**Adjusting strain along [001] under uniaxial stress to reach a target transverse strain in PtIrWMo (Pmm2)**

The question is: what strain along [001] under uniaxial stress brings the transverse strain of PtIrWMo (Pmm2) to 0.26 %, to within 0.05 %? The calculations use r2SCAN in VASP. Only the following settings can be used in a run: -2, -1, +1 and +2 %.

We start at +1 %. The result is -0.23 %.

At this point the result is too low. It is known that a crystal that is stretched in one direction usually shrinks across it. Applying this, the next setting is -1 %, and the run gives 0.23 %. The value is close enough to the target of 0.26 %, so no further run is needed.